This search determines the share of Zn replaced by Cu that gives ZnO (rock salt) a volume per atom of 9.8 Å³ within 0.1 Å³. Each run is a PBEsol calculation in VASP 6.6.1. Results can be obtained for 0, 25, 50, 75 and 100 %, and for no setting in between or beyond.

The first run, at 75 %, gives 9.3 Å³.

Too low so far. To find out which way to go, a second run is made at 25 %, with the result 9.6 Å³.

The last step went the right way but not far enough, so the next run is at 0 %. It gives 9.8 Å³.

This is within the tolerance, and the search ends here.